# The volume per atom of Mg4OF6 (P4_2/nmc) as a function of share of Mg replaced by Ca, and where it meets the target

We want to find the share of Mg replaced by Ca at which Mg4OF6 (P4_2/nmc) has a volume per atom of 12.434 Å³, within 0.200 Å³. The runs are done with LDA, using CP2K. It is worth stating the constraint explicitly: the only settings available for runs are 0, 50, 75 and 100 %.

A first run at 100 % yields 13.856 Å³.

With the first run at one end of the range and its value too high, there is only one direction left to search. 75 % comes next and yields 12.962 Å³.

Treating the last two runs as lying on a straight line, the target falls at about 60 %. At 50 %, the nearest available setting, we find 12.029 Å³.

So the search stops short. The results for 50 % and 75 %, which are adjacent settings, bracket the target of 12.434 Å³, but neither is close enough. Of the two, 50 % comes nearer, at 12.029 Å³. Drawing a straight line between them, the target would be reached at about 61 %.